Calculations with MACE-MPA-0 in MACE 0.3.16 are used to find at which share of Cd replaced by Mg the lattice parameter a of ZnCdO2 (P3m1) equals 3.404 Å, within 0.008 Å. Calculations are available only at 0, 33.3, 66.7 and 100 %.

The search begins at 0 %, which gives 3.438 Å.

The search began at the end of the range of settings, where the result came out too high. This leaves settings on one side only. With 66.7 % the calculation gives 3.346 Å.

A straight line through the last two runs reaches the target at about 25 %. The nearest available setting is 33.3 %, which gives 3.404 Å.

The result is within the tolerance, and with that the search is complete after three runs.